Which of these 14 crystals of space group Pmm2 that contain silicon has a bulk modulus of 218.69 GPa, to within 6.00 GPa? We find out by calculating candidates one after another with PBEsol in VASP. For each candidate, the formation energy from earlier calculations is listed below.

\begin{tabular}{lr}
\hline
candidate & formation energy (eV/atom) \\
\hline
NiPtSiGe & -0.41 \\
NiPdSi2 & -0.54 \\
Si2Ge3Sn3 & 0.10 \\
NiIrSi2 & -0.59 \\
Si3PbC4 & 0.26 \\
PdIrSi2 & -0.60 \\
Ni2SiGe & -0.39 \\
NiPdSiGe & -0.41 \\
SiGe2Pb & 0.24 \\
Si3SnC4 & 0.05 \\
NiIrSiGe & -0.42 \\
Ta2SiGe & -0.27 \\
Si11Ge & 0.01 \\
SiGe2Sn & 0.08 \\
\hline
\end{tabular}

Within crystals of space group Pmm2 that contain silicon, the bulk modulus is mostly lower when the formation energy is higher, based on earlier results. We lean on that here.

The first candidate is NiPdSi2, and its bulk modulus comes out at 178.45 GPa. Since the value is too low, we try PdIrSi2, which has a lower formation energy of -0.60 eV/atom. Result: 214.68 GPa. That matches the target of 218.69 GPa, and the search ends with this crystal.